The aim is a net spin moment per atom of 1.57 μB for CoRh (R-3m), within 0.01 μB, by changing the thickness of a film with (10-10) faces. Each setting was calculated with r2SCAN, using the unnamed code. The structures were not relaxed with the same method. That step had been done with PBE beforehand. Keep in mind that we can only run the calculations at 3.8, 4.6, 5.3 and 6.1 Å, so the answer has to be one of those settings.

The first run, at 4.6 Å, gives 1.63 μB. Too high so far. To see which way the value moves, a second run was made at 6.1 Å, with the result 1.54 μB. Since the target falls between the values at 4.6 Å and 6.1 Å, I tried 5.3 Å, which lies in between. That gives 1.57 μB. This is close enough to the target of 1.57 μB, and the search ends after three runs.

Here are the same runs again as a table, in the order they were done.

```json
[
  {"thickness (Å)": 4.6, "net moment per atom (μB)": 1.63},
  {"thickness (Å)": 6.1, "net moment per atom (μB)": 1.54},
  {"thickness (Å)": 5.3, "net moment per atom (μB)": 1.57}
]
```